For NbH2 (fluorite), runs with r2SCAN in the unnamed plane-wave code search for the strain along [001] under uniaxial stress that brings the maximum zone-centre phonon frequency without LO shift to 1282 cm⁻¹, within 1 cm⁻¹. At settings other than -2.4, -1.2, 0, +1.2 and +2.4 %, no runs can be done.

At 0 %, the first run gives 1292 cm⁻¹.

With the value above target and no direction yet known, a run at +2.4 % follows and yields 1282 cm⁻¹.

The target of 1282 cm⁻¹ is met within the tolerance, and the search is complete after two runs.